Candidates are taken from 12 crystals that contain germanium and calculated one by one with SevenNet 0.13.0 at the SevenNet-0 level, until one has an elastic constant C33 within 8.00 GPa of 231.51 GPa. Values of the volume per atom, known from earlier calculations, are:

| candidate | structure | volume per atom (Å³) |
|---|---|---|
| Hf3Fe3Ge2Pb | P-62m | 16.53 |
| CoNi2Ge6 | P-3m1 | 15.59 |
| Si3Ge2Sn | P3m1 | 23.52 |
| Zr3Ge3N8 | R3 | 14.03 |
| Cs4TiGeCl12 | R-3m | 33.10 |
| SiGe | P3m1 | 21.87 |
| Ta3V7Ge6 | P-62m | 14.84 |
| Zr2SiGeO8 | I-4m2 | 11.78 |
| Si6GeSnC6 | R3m | 12.54 |
| Ti3Ir3Si2Ge | P-6 | 15.02 |
| TiReGe | P-62m | 15.04 |
| CdGeP2 | I-42d | 23.19 |

In earlier results for crystals that contain germanium, volume per atom and elastic constant C33 mostly move in opposite directions: a larger volume per atom means a lower elastic constant C33. This informs which candidate is tried.

TiReGe is calculated first. Result: 207.56 GPa.

This is too low, so a crystal with a smaller volume per atom is next: Zr3Ge3N8, with 14.03 Å³. It gives 253.80 GPa.

This is too high, so a crystal with a larger volume per atom is next: Ti3Ir3Si2Ge, with 15.02 Å³. It gives 227.29 GPa.

Search complete: this crystal meets 231.51 GPa.